### Search among crystals that contain antimony for a target density

The search covers 13 crystals that contain antimony. Density is calculated successively with revTPSS in VASP 6.6.1 until a value within 0.20 g/cm³ of 5.20 g/cm³ is found. Mean atomic mass is already known for each candidate:

```
candidate              mean atomic mass (u)
In4SbAs2P (Pmm2)                       95.2
Al4SbAsP2 (Pmm2)                       45.8
IrSb3 (Im-3)                          139.4
Al2In2SbAs2P (Pmm2)                    73.3
SrPd2Sb2 (I4/mmm)                     108.8
BiSbSe3 (Cc)                          113.5
AlSb (zinc blende)                     74.4
Al2SbAs (R3m)                          62.7
NaSbSe2 (Pmmn)                         75.7
In4Sb3P (P-43m)                       106.9
In2SbP (P-4m2)                         95.6
SrMg2Sb2 (P-3m1)                       76.0
MgNiSb (half-Heusler)                  68.3
```

The choice of the next candidate follows a trend seen in earlier results for crystals that contain antimony: a higher mean atomic mass mostly comes with a higher density.

First calculated: Al2In2SbAs2P, with a density of 4.62 g/cm³. Since the value is below the target, SrMg2Sb2 is chosen for its higher mean atomic mass (76.0 u). Result: 4.16 g/cm³. SrMg2Sb2 does not follow the rule of thumb: its result lies further from the target. Mean atomic mass alone does not determine the outcome. Since the value is below the target, In4SbAs2P is chosen for its higher mean atomic mass (95.2 u). Result: 5.37 g/cm³. This crystal is the one that was looked for.